### Search for a target band gap among crystals of three elements

We looked for a band gap of 2.192 eV, within 0.100 eV, among 14 crystals of three elements. One candidate at a time was calculated with PBE in GPAW. Structural relaxation was carried out earlier with a separate method, PBEsol. The table below gives the known mean atomic mass for each candidate.

| candidate | structure | mean atomic mass (u) |
|---|---|---|
| LiMg2Pt | Heusler | 62.7 |
| Sc2Cl3F3 | P-6m2 | 31.7 |
| AlGa5As6 | Pmm2 | 68.8 |
| Ag2AuSn | Pm | 132.9 |
| ZrSi5N8 | I-4 | 24.6 |
| ScInN2 | I4_1/amd | 46.9 |
| MnPtTe2 | Pmma | 126.3 |
| In3SbAs2 | P3m1 | 102.7 |
| CsLaSi4 | Pmmm | 64.0 |
| CeIr3B2 | P6/mmm | 123.1 |
| Zr3GeO8 | P-4m2 | 39.5 |
| CsAuI3 | I4/mmm | 142.1 |
| Mg5ZnO6 | P-3m1 | 23.6 |
| Tl4PbI6 | Pbam | 162.4 |

Earlier results for crystals of three elements show that those with a higher mean atomic mass mostly have a smaller band gap. This trend guides the choice of candidates. For the first candidate, Mg5ZnO6, the band gap came out as 3.548 eV. With the result above the target, we turned to AlGa5As6, whose mean atomic mass of 68.8 u is higher. It yielded 0.740 eV. A straight line through the last two results puts the target at a mean atomic mass of about 45.4 u. Of the remaining candidates, ScInN2 comes nearest, at 46.9 u, and it gave 1.560 eV. From the last two results, a linear estimate puts the target at a mean atomic mass of roughly 30.0 u. Among those left, Sc2Cl3F3 is nearest with 31.7 u. It yielded 2.151 eV. It is therefore the crystal that was looked for. The search required four runs.